The aim is to find, among 10 crystals of space group Cmcm, a crystal with a maximum zone-centre phonon frequency without LO shift of 577.3 cm⁻¹, accepted within 20.0 cm⁻¹. Each candidate is calculated separately with PET-OMat-S, using UPET 0.3.1.

Previous calculations have determined the volume per atom of each candidate. These values are collected in the table below.

```
candidate  volume per atom (Å³)
K4As3                      34.2
K4Sb3                      41.3
FeNi6Pt                    11.6
HgPdSi2                    17.9
K4Bi3                      44.2
VC                          8.4
CoSO4                      11.5
ThAl4Co                    18.1
BaBi2                      38.5
LiZrCuS3                   18.2
```

Previous results for crystals of space group Cmcm point to a common trend, in which candidates with a larger volume per atom mostly have a lower maximum zone-centre phonon frequency without LO shift. This trend is used to pick the next candidate.

Starting with K4Sb3, the calculated maximum zone-centre phonon frequency without LO shift is 162.9 cm⁻¹.

The last result falls short of the target, so LiZrCuS3 is calculated next, with a smaller volume per atom of 18.2 Å³. It gives 336.2 cm⁻¹.

Since the value is too low, a candidate with a smaller volume per atom is chosen next. This is VC, whose volume per atom is 8.4 Å³, and its result is 581.9 cm⁻¹.

This value matches 577.3 cm⁻¹ within the tolerance, so this crystal is the one that was looked for.